### Finding a target minimum direct gap among films with (10-10) faces that contain selenium

Among 8 films with (10-10) faces that contain selenium, one with a minimum direct gap of 1.9 eV, within 0.1 eV, is sought. Calculations use PBEsol in the unnamed plane-wave code, for one candidate at a time. For each candidate, the mean nearest-neighbour distance is known from earlier work. The table collects these results.

<table>
<tr><th>candidate</th><th>crystal structure</th><th>film</th><th>mean nearest-neighbour distance (Å)</th></tr>
<tr><td>Si5Se2O8(10-10)</td><td>–</td><td>7 Å, Se at the surface</td><td>1.7412</td></tr>
<tr><td>CdSe(10-10)</td><td>wurtzite</td><td>18.6 Å</td><td>2.6031</td></tr>
<tr><td>MgZnSe2(10-10)</td><td>R-3m</td><td>5.5 Å</td><td>2.4228</td></tr>
<tr><td>MgCd5SeS5(10-10)</td><td>P31m</td><td>18.6 Å</td><td>2.4831</td></tr>
<tr><td>Zn2CdSe3(10-10)</td><td>P6_3mc</td><td>3.5 Å</td><td>2.4027</td></tr>
<tr><td>Zn2CdHg3Se3S3(10-10)</td><td>P31m</td><td>12.4 Å</td><td>2.4069</td></tr>
<tr><td>Pb2SeS(10-10)</td><td>R-3m</td><td>3.7 Å</td><td>2.6954</td></tr>
<tr><td>Sn3Te2Se(10-10)</td><td>P-3m1</td><td>7.6 Å</td><td>2.8748</td></tr>
</table>

Earlier results for films with (10-10) faces that contain selenium show that those with a larger mean nearest-neighbour distance mostly have a smaller minimum direct gap. This guides the choice of candidate.

1. The first candidate is CdSe(10-10). Its minimum direct gap comes out at 0.9 eV.
2. This lies below the target. We therefore try Zn2CdSe3(10-10), whose mean nearest-neighbour distance is smaller, at 2.4027 Å. Its result is 1.9 eV.

This is the crystal that was looked for. The search took two runs.